This search looked among 9 crystals of space group R3m that contain arsenic for one with an effective hole mass of 0.183 mₑ, within 0.010 mₑ, calculating one candidate after another with r2SCAN in VASP. The structures used here came from an earlier relaxation with PBE.

Earlier calculations had already given the minimum direct gap of every candidate. These values are listed below.

| candidate | minimum direct gap (eV) |
|---|---|
| Al2SbAs | 0.79 |
| Al3Ga2SbAs4 | 0.33 |
| Al4As3P | 2.46 |
| Al5As4P | 2.43 |
| Al4Ga3As7 | 1.22 |
| AlAsO3 | 4.91 |
| Al2Ga5As5P2 | 1.09 |
| Al4AsP3 | 2.62 |
| Al8AsP7 | 2.61 |

Previous results for crystals of space group R3m that contain arsenic indicated that the effective hole mass mostly rose with the minimum direct gap, those with a larger minimum direct gap having a larger effective hole mass. The search followed this. The search began with Al4AsP3, which gave 0.361 mₑ. The value was above the target. A smaller minimum direct gap was needed, and Al5As4P, at 2.43 eV, gave 0.286 mₑ. Since the value exceeded the target, Al4Ga3As7, with its smaller minimum direct gap of 1.22 eV, was taken next, giving 0.200 mₑ. From the last two results, a linear estimate placed the target near a minimum direct gap of 0.98 eV. The candidate closest to this, Al2Ga5As5P2 with 1.09 eV, gave 0.185 mₑ. Al2Ga5As5P2 gave 0.185 mₑ, which met the target. In all, four runs were made.